### Search among point defects in crystals that contain nitrogen for a given maximum gap near the Fermi level

This search covers 16 point defects in crystals that contain nitrogen. It seeks a maximum gap near the Fermi level of 0.775 eV (tolerance 0.070 eV) and calculates it with PBEsol in VASP 6.6.1 for one candidate at a time. Earlier calculations give the following change in volume per atom for the candidates.

| candidate | crystal structure | defect | change in volume (%) |
|---|---|---|---|
| AlGa4N5 | I-4 | Se-doped, cell of 30 atoms | 5.915 |
| Al2Ga3InN6 | P-4m2 | Pb-doped, cell of 48 atoms | 1.017 |
| Al2GaIn3N6 | Cm | Ge-doped, cell of 36 atoms | 0.977 |
| ScInN2 | P4/mmm | O-doped, cell of 32 atoms | 0.086 |
| GaAlN2 | Pmc2_1 | Hg-doped, cell of 32 atoms | 2.572 |
| YAl2N3 | Cmc2_1 | 25% Zn | 2.188 |
| Sc2InN3 | P-3m1 | C-doped, cell of 24 atoms | 0.909 |
| YGa3N4 | P3m1 | In-doped, cell of 32 atoms | 2.039 |
| Al5InN6 | P3m1 | 6.67% Ge | 1.222 |
| Hf3Si3N8 | R3 | Ga-doped, cell of 28 atoms | -1.938 |
| Ge2SnN4 | P2_1/m | Sb-doped, cell of 42 atoms | 1.976 |
| Sc3InN4 | P2/c | Al-doped, cell of 32 atoms | -2.067 |
| ScAl2InN4 | I-4 | 25% Cd, −1% biaxial strain in the (001) plane | 5.065 |
| Li5GaTeN2 | P4/mmm | As-doped, cell of 36 atoms | -2.677 |
| Si3Ge3N8 | P-6 | 6.25% O | 1.750 |
| CuSeCN | R3m | P-doped, cell of 32 atoms | -2.034 |

Earlier results show a pattern for point defects in crystals that contain nitrogen. Those with a larger change in volume per atom mostly also have a larger maximum gap near the Fermi level, which guides the next pick. Calculated first, Ga-doped Hf3Si3N8 has a maximum gap near the Fermi level of 2.219 eV. The result exceeds the target, so the search moves to a smaller change in volume per atom: As-doped Li5GaTeN2 (-2.677 %) yields 0.309 eV. Joining the last two results by a straight line points to a change in volume per atom of about -2.497 %. Among the rest, Al-doped Sc3InN4, at -2.067 %, is closest. Its result is 0.819 eV. This is the crystal that was sought, and the search ends.